Question: at which biaxial strain in its plane does the electron affinity of GeSe (single layer) reach 3.613 eV, within 0.005 eV? Calculations with LDA in CP2K 2026.2 answer it. Runs are possible only at 0, +0.5, +1 and +1.5 %.

A run at +0.5 % opens the search with 3.571 eV. That is too low. One run does not show which way to go, so a second run follows at +1.5 %. It gives 3.651 eV. The linear estimate from the last two runs is about +1.03 %. We run at +1 %, the closest available setting, and get 3.612 eV. This lies within the tolerance, so the search ends after three runs.

This table collects the runs described above and keeps their original order.

| strain (%) | electron affinity (eV) |
|---|---|
| 0.5 | 3.571 |
| 1.5 | 3.651 |
| 1 | 3.612 |